Locating the pressure that yields the required minimum direct gap in HfTiO4 (I-4m2)

The minimum direct gap of HfTiO4 (I-4m2) is calculated at several values of pressure with GLLB-SC in GPAW, until it reaches 4.62 eV to within 0.01 eV. The geometries come from an earlier relaxation with PBE. Calculations are available only at 0, 5, 10 and 15 GPa.

A first run at 0 GPa yields 4.55 eV.

A value below the target from the first run, taken at an end of the range, leaves only one direction open. Next in that direction is 5 GPa, with a result of 4.62 eV. As this is within the tolerance around the target, the search ends.